Volume per atom of HfTi2N3 (C2/m) as a function of biaxial strain in the (010) plane

Task: find the biaxial strain in the (010) plane at which HfTi2N3 (C2/m) has a volume per atom of 10.17 Å³, give or take 0.02 Å³. Each run uses PBEsol in VASP 6.6.1. Bear in mind that the runs are limited to -1, -0.5, 0, +0.5 and +1 %.

At 0 %, the starting point, the value is 10.08 Å³. The result so far is too low. Physics gives a guide here: stretching a crystal usually gives it more volume. Following it, we choose +1 % and obtain 10.25 Å³. A straight line through the last two runs reaches the target at about +0.53 %. The nearest setting available is +0.5 %. It gives 10.17 Å³. The target is met, so the search finishes.

The runs above are summarised in the table that follows, in the order in which they were made.

<table>
<tr><th>strain (%)</th><th>volume per atom (Å³)</th></tr>
<tr><td>0</td><td>10.08</td></tr>
<tr><td>1</td><td>10.25</td></tr>
<tr><td>0.5</td><td>10.17</td></tr>
</table>